For MnS (R-3m), which biaxial strain in the (0001) plane brings the band gap to 0.878 eV, give or take 0.020 eV? We find out by running PBE in CP2K. The crystal structures had been relaxed beforehand, using PBEsol. Keep in mind that the runs are limited to -1.6, -0.8, 0, +0.8 and +1.6 %.

The first run, at 0 %, gives 0.815 eV.

Too low so far. A second run at +0.8 %, to learn the direction, gives 0.886 eV.

This is within the tolerance, and no further runs are needed.

If we interpolate between the runs, the value hits 0.878 eV exactly at roughly +0.710 %.